### The effective hole mass of crystals that contain gallium: a search for a wanted value

Which of these 15 crystals that contain gallium has an effective hole mass of 2.83 mₑ, within 0.04 mₑ? To find out, we calculate the effective hole mass candidate by candidate, with r2SCAN+D4 in the unnamed code. The following table gives the band gap for each candidate, as obtained in earlier calculations.

```
candidate          band gap (eV)
GaIn2As2P (Cm)              0.64
ZnGa2CdCu2S6 (P1)           0.87
Ga3InSe4 (P2_1/m)           1.23
Ga2BP3 (Imm2)               1.03
Ga2In5P7 (R3m)              1.00
AlGaTeSe (P3m1)             1.19
Al3GaAs2P2 (P-1)            0.64
Ga2Se2S (Imm2)              1.85
AlGa2InO6 (Cm)              3.00
Ga4TeSe2S (P3m1)            1.10
Zn2GaAgS4 (I-42m)           2.09
AlGa4InN6 (R3)              2.20
GaBAsN (P-6m2)              0.30
GaAlAs2 (P-4m2)             1.50
AlGa3As2P2 (P-1)            0.70
```

The choice is guided by what earlier results show for crystals that contain gallium. Within this group, a larger band gap mostly comes with a larger effective hole mass. We start the search with GaAlAs2 and obtain 0.20 mₑ. We are below the target, and a crystal with a larger band gap comes next: AlGa2InO6, at 3.00 eV. Its result is 2.82 mₑ. Since this falls within the tolerance, this crystal is the answer, found after two runs.